### A worked search: substitution energy across chlorine-doped crystals that contain carbon

We have 10 chlorine-doped crystals that contain carbon. We want one with a substitution energy of 3.278 eV, give or take 0.200 eV. Each candidate is calculated in turn, using PBEsol in VASP.

Before we start, here is the change in volume per atom of each candidate, taken from earlier calculations.

| candidate | crystal structure | defect | change in volume (%) |
|---|---|---|---|
| ZrHfC2 | R-3m | Cl-doped, cell of 28 atoms | 2.838 |
| In2Fe2SeC | P4mm | Cl-doped, cell of 24 atoms | -0.254 |
| MoCS | Cmc2_1 | Cl-doped, cell of 36 atoms | 0.747 |
| Nb2SnC | P6_3/mmc | Cl-doped, cell of 32 atoms | 2.129 |
| SiC | P6_3mc | Cl-doped, cell of 32 atoms | 4.011 |
| ZrHf3C3N | R3m | Cl-doped, cell of 32 atoms | 2.213 |
| Pb2CBr2O3 | P4/mbm | Cl-doped, cell of 32 atoms | -0.900 |
| Ta4NbC5 | R-3m | Cl-doped, cell of 40 atoms | 2.502 |
| ZrHf2CN2 | P3m1 | Cl-doped, cell of 24 atoms | 2.879 |
| YB2C2 | P4/mbm | Cl-doped, cell of 40 atoms | 4.232 |

Among chlorine-doped crystals that contain carbon, a larger change in volume per atom mostly goes with a higher substitution energy. This guides our choice.

The first candidate is Cl-doped In2Fe2SeC. Its substitution energy comes out at 0.959 eV. With the result below the target, the search moved to Cl-doped Nb2SnC, whose change in volume per atom is larger at 2.129 %, and obtained 3.145 eV. That is our crystal. In total we made two runs.